## Finding the wanted effective hole mass among crystals that contain hafnium

This exercise looks for an effective hole mass of 0.59 mₑ, within 0.02 mₑ, among 10 crystals that contain hafnium. Candidates are run one after the other with PBE+D3(BJ) in GPAW 26.7.0.

Earlier calculations give the band gap for every candidate. These values are collected in the following table.

| candidate | band gap (eV) |
|---|---|
| ZrHfSn2Se2S6 (P3m1) | 0.43 |
| ZrHf2S6 (R-3) | 0.77 |
| Zr2Hf2SnS10 (P-3m1) | 0.76 |
| Hf4SeS7 (P3m1) | 0.41 |
| ZrHfSe2S2 (Cm) | 0.45 |
| ZrHfSi2O8 (Amm2) | 2.78 |
| ZrHfSeS3 (Pm) | 0.56 |
| Hf2PtSnS8 (P2/m) | 0.69 |
| ZrHf3S8 (C2/m) | 0.77 |
| Hf3SnSe5S3 (P3m1) | 0.50 |

Among crystals that contain hafnium, a larger band gap has mostly gone with a larger effective hole mass in earlier results. The search uses this to choose candidates.

The first candidate is ZrHfSn2Se2S6. Its effective hole mass comes out as 0.31 mₑ. We need a higher value and therefore a larger band gap. The next candidate, ZrHf2S6 (0.77 eV), yields 0.64 mₑ. Drawing a straight line through the last two results gives a band gap of about 0.72 eV for the target. Next, then, is Hf2PtSnS8 (0.69 eV), with 0.63 mₑ. We need a lower value and therefore a smaller band gap. The next candidate, ZrHfSeS3 (0.56 eV), yields 0.60 mₑ. The search ends with this crystal, which meets the target after four runs.